The pressure at which MoTe4Br (P-1) has a band gap of 0.68 eV (tolerance 0.03 eV) is determined from a series of PBE calculations with PySCF 2.15.1. The crystal structures were relaxed beforehand with r2SCAN+D3(BJ). Calculations are available only at 0, 1, 2 and 4 GPa.

At 0 GPa, the calculation yields 0.88 eV. The value from the first run, taken at the outermost setting, was too high. This left one side of the range open, and 1 GPa was tried next, with the result 0.82 eV. The straight line through the previous two results meets the target at roughly 3.3 GPa, so the next run is at 4 GPa, the closest setting available. It gives 0.61 eV. The target is bracketed by the runs at 1 GPa and 4 GPa. A run at 2 GPa, in between, yields 0.74 eV. Neither 2 GPa nor 4 GPa gives a result within the tolerance, although the target 0.68 eV lies between their results and no setting lies between them. The better of the two is 2 GPa, at 0.74 eV. The linear estimate for the target is about 2.9 GPa.